Tuning the strain normal to the plane of WO3 (P4/ncc) by biaxial strain in the (001) plane

Using the unnamed code with r2SCAN, runs at several values of the biaxial strain in the (001) plane are made until the strain normal to the plane of WO3 (P4/ncc) is within 0.040 % of −0.418 %. Runs are available only at the following settings: -2, -1, +1 and +2 %.

A first run at +1 % yields −0.353 %. So far the result is too high. It is known that a crystal that is stretched in a plane usually gets thinner across it, which points the search toward +2 %. That run gives −0.529 %. No setting meets the tolerance. The target of −0.418 % lies between the results for +1 % and +2 %, but neither is close enough. The closest is +1 %, with −0.353 %. A straight line between the two results reaches −0.418 % at about +1.4 %.